This section determines the pressure at which Cs2BaPbCl6 (P4/mmm) has an effective hole mass of 0.30 mₑ, within 0.01 mₑ, using PBE in Quantum ESPRESSO. For this search, the permitted settings are 0, 2, 4 and 6 GPa and no others.

The search begins at 0 GPa, which gives 0.40 mₑ. A value that is too high, from a first run at an extreme setting, leaves settings on one side only. Next in line was 2 GPa, which gave 0.33 mₑ. Moving further in the same direction, to 4 GPa, yields 0.28 mₑ. Neither 2 GPa nor 4 GPa comes within the tolerance, although their results enclose 0.30 mₑ and no setting lies between them. Of the two, 4 GPa is closer, with 0.28 mₑ. Interpolating linearly gives about 3.2 GPa as the point where 0.30 mₑ would be reached.